The question is which of 12 crystals of four elements has a formation energy of -1.99 eV/atom, to within 0.10 eV/atom. Candidates are calculated one after the other with PBEsol in VASP.

The starting point is the volume per atom of each candidate, taken from earlier calculations. The table lists them.

| candidate | volume per atom (Å³) |
|---|---|
| Cu6Ag6Sn3Sb (Pmm2) | 16.231 |
| GaPSe2S2 (C2) | 23.728 |
| La3GeN3O2 (Fmm2) | 14.404 |
| Zn2CdHgS4 (Pm) | 22.058 |
| AlIn2B2Sb5 (C222_1) | 26.135 |
| WGe2PbO8 (Cmm2) | 11.497 |
| CaLa2ZrO6 (P2_1/c) | 14.276 |
| Cs2Pd2PtS4 (Fmmm) | 26.107 |
| YScTa2O8 (P2) | 12.074 |
| TiNbMo2O8 (Immm) | 10.983 |
| TaWMo2N2 (P2_1/m) | 11.967 |
| ZnCd4Te4Se (R3m) | 31.707 |

The choice among candidates rests on a trend seen earlier for crystals of four elements. There, a higher formation energy mostly accompanies a larger volume per atom. The search starts with CaLa2ZrO6, which gives -3.42 eV/atom. The result is below the target. Moving to a larger volume per atom leads to Zn2CdHgS4, whose volume per atom is 22.058 Å³. The calculation gives -0.57 eV/atom. The last two results define a straight line that meets the target at a volume per atom near 18.181 Å³. The candidate Cu6Ag6Sn3Sb, with 16.231 Å³, comes closest. The calculation gives 0.04 eV/atom. Contrary to the expected trend, Cu6Ag6Sn3Sb takes the value further from the target. This shows that the volume per atom is not the only factor. The search continues. Since the result is too high, a candidate with a smaller volume per atom is chosen. La3GeN3O2 has a volume per atom of 14.404 Å³ and gives -1.93 eV/atom. This crystal meets the target of -1.99 eV/atom within the tolerance. Four runs were needed in total.